The aim is to find the biaxial strain in the (0001) plane at which the volume per atom of Ga2S3 (R-3c) equals 20.10 Å³, within a tolerance of 0.05 Å³. The calculations use CHGNet 0.3.0 in the chgnet package. The set of settings at which calculations were possible is limited to 0, +1.2, +2.4 and +3.6 %.

The starting point is 0 %, for which the calculation returns 19.18 Å³. The search has so far produced a value that is too low. As stretching a crystal usually gives it more volume, the next run is made at +2.4 %, which returns 19.95 Å³. The change was in the right direction but insufficient. Continuing in the same direction, a calculation at +3.6 % gives 20.11 Å³. The target is thus reached within the tolerance, and the search ends here.

For reference, the table below lists every run discussed so far, arranged in the order of execution.

| strain (%) | volume per atom (Å³) |
|---|---|
| 0 | 19.18 |
| 2.4 | 19.95 |
| 3.6 | 20.11 |